This study searches 13 films with (11-20) faces that contain sulfur for an ionisation energy of 4.8 eV within 0.1 eV. Each candidate is evaluated in turn with PBE as implemented in VASP. Previously computed values of the mean nearest-neighbour distance are collected for all candidates in the following table.

\begin{tabular}{lrrr}
\hline
candidate & crystal structure & film & mean nearest-neighbour distance (Å) \\
\hline
MgHg2SeS2(11-20) & P3m1 & 6.4 Å & 2.494 \\
ZnBeTeS(11-20) & R3m & 3.9 Å & 2.197 \\
Pb2TeS(11-20) & R-3m & 4.4 Å & 2.816 \\
La2Se2S(11-20) & P-6m2 & 4.6 Å & 2.820 \\
CsLuS2(11-20) & R-3m & 6.0 Å & 2.842 \\
Zn3Se2S(11-20) & P3m1 & 8.0 Å & 2.368 \\
MgHgS2(11-20) & R3m & 4.1 Å & 2.397 \\
GeSnTeS(11-20) & R3m & 6.3 Å & 2.590 \\
LiDyS2(11-20) & R-3m & 3.9 Å & 2.421 \\
ZnHgTeS(11-20) & P3m1 & 8.6 Å & 2.441 \\
MgHg4S5(11-20) & R3m & 6.3 Å & 2.490 \\
SnPb2SeS2(11-20) & P3m1 & 6.4 Å & 2.659 \\
Mn2TeS(11-20) & R3m & 4.2 Å & 2.437 \\
\hline
\end{tabular}

Among films with (11-20) faces that contain sulfur, previous calculations show that a larger mean nearest-neighbour distance generally accompanies a lower ionisation energy. The selection is informed by this correlation. The initial calculation, for Zn3Se2S(11-20), returns an ionisation energy of 5.8 eV. The result is above the target, so SnPb2SeS2(11-20), with a larger mean nearest-neighbour distance of 2.659 Å, is calculated next and gives 4.4 eV. A linear estimate from the last two results suggests that the target corresponds to a mean nearest-neighbour distance near 2.576 Å. The nearest remaining candidate is GeSnTeS(11-20), with 2.590 Å, which yields 4.8 eV. The result agrees with 4.8 eV within the tolerance, so this crystal is the one sought.